Among 10 crystals that contain aluminium, we search for one whose longitudinal speed of sound equals 4.98 km/s to within 0.09 km/s. Each candidate is calculated in turn with PET-OMat-S in UPET. The table below lists the mean atomic mass of each candidate, which is already known.

| candidate | structure | mean atomic mass (u) |
|---|---|---|
| Al4SbAs3 | Amm2 | 56.81 |
| Sc7AlN8 | P2/m | 28.36 |
| Ti2TaAl12Mo | P4/mmm | 43.53 |
| TiAlInCu | P4mm | 63.30 |
| AlGa2In3P6 | Pm | 58.06 |
| AlGaPN | Pmm2 | 35.42 |
| Al3AsPN | Imm2 | 33.47 |
| AlCo | CsCl type | 42.96 |
| Al2CuAg2 | R3m | 66.65 |
| Al7Ag | Fm-3m | 37.09 |

Among crystals that contain aluminium, a higher mean atomic mass has mostly gone together with a lower longitudinal speed of sound in earlier results, and the search makes use of this.

We begin with Sc7AlN8, for which the calculation gives 9.64 km/s. Since the value is too high, we move to a crystal with a higher mean atomic mass, namely Al2CuAg2 at 66.65 u. Its result is 4.54 km/s. Drawing a straight line through the two most recent results, the target corresponds to a mean atomic mass of roughly 63.35 u. Of the candidates left, TiAlInCu (63.30 u) is nearest, and its result is 5.14 km/s. Taken together, the results so far and the rule that guided the search place the wanted crystal at a mean atomic mass between 63.30 u and 66.65 u. None of the untried candidates falls in that range, so the search ends here without a match. The closest result came from TiAlInCu, with 5.14 km/s.